Which of 14 crystals of space group R-3m has a mean nearest-neighbour distance of 2.52 Å, within 0.03 Å? The mean nearest-neighbour distance is calculated for one candidate at a time with r2SCAN+D3(BJ) in VASP 6.6.1.

The mean atomic mass of each candidate is listed below. These values are already known.

```
candidate   mean atomic mass (u)
LiSbTe2                    95.97
InSe                       96.90
CuS2                       42.56
Bi2TeSe2                  140.70
Sn2SO3                     52.91
ZrTe2                     115.47
Sb                        121.76
AlAu                      111.98
PtTe                      161.34
SnP                        74.84
Mo2N                       68.64
Al2GeTe4                   91.00
K2SeBr3Cl3                 55.91
SnSe2                      92.22
```

For crystals of space group R-3m, earlier results link mean atomic mass and mean nearest-neighbour distance. A higher mean atomic mass usually comes with a larger mean nearest-neighbour distance. The next candidate is chosen on this basis.

The first calculation, for Sb, gives 2.92 Å. This is above the target. A candidate with a lower mean atomic mass is needed, and Mo2N (68.64 u) is chosen. It gives 2.14 Å. A linear estimate from the last two results gives a mean atomic mass of about 94.52 u. The nearest remaining candidate is LiSbTe2, with 95.97 u. Its result is 3.01 Å. Joining the last two results with a straight line gives a target mean atomic mass of about 80.58 u. Next is SnP, the closest left at 74.84 u. It gives 2.53 Å. This is the crystal that was sought. The search ends.